Task: find the biaxial strain in the (001) plane at which the in-plane stress of GaMo6As (Pm-3) reaches -5.2 GPa, within 0.9 GPa. Calculations use PBE in VASP. The run grid is fixed at -2, -1, +1 and +2 %. Points between these settings cannot be run.

We begin at +2 % and get 8.3 GPa. Current result: too high. From physics, more stretching needs more tensile stress. So the search moves to +1 %. Result: 4.3 GPa. By a straight line through the last two results, the target lies at about -1.4 %. Closest setting: -1 %. It gives -4.7 GPa. The target was -5.2 GPa. This result is within the tolerance, so the search stops.

Run log, in chronological order:

```
strain (%)  in-plane stress (GPa)
2                             8.3
1                             4.3
-1                           -4.7
```